Finding a wanted ionisation energy among films with (001) faces that contain oxygen

I have 12 films with (001) faces that contain oxygen to choose from and want one with an ionisation energy of 6.50 eV, within 0.10 eV. The ionisation energy is calculated with r2SCAN in VASP, candidate by candidate.

I start from the mean nearest-neighbour distance of each candidate, known from earlier calculations:

| candidate | crystal structure | film | mean nearest-neighbour distance (Å) |
|---|---|---|---|
| NaSbO2(001) | C2/c | 4.4 Å | 2.0193 |
| Sc2TaNbO8(001) | Immm | 10.3 Å | 1.9751 |
| SiGeO4(001) | P2_1 | 14.1 Å | 1.6404 |
| HfTiO4(001) | C2/m | 19.6 Å | 1.8996 |
| Sr2PdO3(001) | Immm | 19.1 Å | 2.1842 |
| ScGaO3(001) | Pnma | 7.5 Å | 1.9654 |
| MgGeO3(001) | Pnma | 7.4 Å | 1.8962 |
| Sb2O3(001) | Pccn | 10.8 Å | 1.9970 |
| HfSnO4(001) | P2_1/m | 13.6 Å | 2.0527 |
| SnO2(001) | Fd-3m | 8.9 Å | 2.0706 |
| TiO2(001) | P2_1/c | 5.0 Å | 1.8179 |
| MgZnO2(001) | I4_1/amd | 10.6 Å | 2.0954 |

For films with (001) faces that contain oxygen, earlier results suggest that the ionisation energy is mostly lower where the mean nearest-neighbour distance is larger. I let this guide the search.

I begin the search with HfTiO4(001) and obtain an ionisation energy of 7.00 eV. Too high, so the next candidate should have a larger mean nearest-neighbour distance. I pick ScGaO3(001), with 1.9654 Å, which gives 6.81 eV. A linear estimate based on the last two results points to a mean nearest-neighbour distance of about 2.0728 Å. With 2.0706 Å, SnO2(001) is the closest candidate left. It gives 6.53 eV. With this crystal I have found the one with 6.50 eV, after three runs in all.